Target: a shear modulus of 56.56 GPa, within 4.00 GPa. Candidates: 15 crystals that contain phosphorus. Method: PBEsol in the unnamed code, one crystal per run.

From earlier calculations, the formation energy of each candidate is already known:

```
candidate	formation energy (eV/atom)
Ga7BP8 (Pm)	-0.35
Ni3Sn2P2 (R-3m)	-0.31
MoP (NiAs type)	-0.71
AlGa3Sb3P (R3m)	-0.16
Al2GaIn2B3P8 (Pm)	-0.14
TaWMo2P4 (Pmm2)	-0.75
In6AsPN4 (P3m1)	0.09
Ga2AsP (Pmn2_1)	-0.36
In7AsP6 (Cm)	-0.21
TaNbP2 (P4/mmm)	-0.60
Al5AsP4 (I-4)	-0.55
CdP4 (P2_1/c)	-0.08
Al6Sb3AsP2 (Pmm2)	-0.27
Ga3In2As2P3 (R3m)	-0.26
Cd2SiGeAsP3 (P1)	-0.13
```

In earlier results for crystals that contain phosphorus, candidates with a higher formation energy mostly showed a lower shear modulus. That trend guides the selection here. The first candidate is Ni3Sn2P2, and its shear modulus comes out at 41.95 GPa. To bring the value up toward the target, we try a lower formation energy. Ga7BP8, at -0.35 eV/atom, gives 58.26 GPa. That meets the requirement, and this crystal is the one the search was after. The search took two runs.